The aim is to find the biaxial strain in the (001) plane that brings the density of BaBiO3 (C2/m) to 7.814 g/cm³ with a tolerance of 0.030 g/cm³. Calculations are carried out at the r2SCAN level in VASP. No settings other than -1.5, 0, +1.5 and +3 % were included in the calculations.

An initial run at 0 % yields 7.881 g/cm³. The result to date is too high. It is established that stretching a crystal usually lowers its density, so the search continues with +3 %, for which a value of 7.624 g/cm³ is obtained. As the target is enclosed by the runs at 0 % and +3 %, we proceed to +1.5 %, between them, and obtain 7.752 g/cm³. Although the results for the adjacent settings 0 % and +1.5 % enclose the target of 7.814 g/cm³, neither is sufficiently close. The search therefore ends without a match, the best result being 7.752 g/cm³ for +1.5 %. Interpolating linearly gives an estimate of roughly +0.8 %.